Choice of biaxial strain in the (100) plane for a target mean nearest-neighbour distance in LiNi3Cu3Sn (Amm2)

At what biaxial strain in the (100) plane does LiNi3Cu3Sn (Amm2) have a mean nearest-neighbour distance of 2.4739 Å, to within 0.0030 Å? I find out with calculations in VASP, using PBEsol. The available settings are limited to -2.4, -1.6, -0.8 and 0 %. No other settings can be run.

The first run, at -1.6 %, gives 2.4826 Å. So far the result is too high. It is known that stretching a crystal usually moves its atoms apart. This points me to -2.4 %, and that run gives 2.4676 Å. I end the search without a match. Between -2.4 % and -1.6 %, two neighbouring settings, the result passes 2.4739 Å, yet both fall outside the tolerance. Of the two, -2.4 % comes closest with 2.4676 Å. Interpolating linearly, I place the target at about -2.06 %.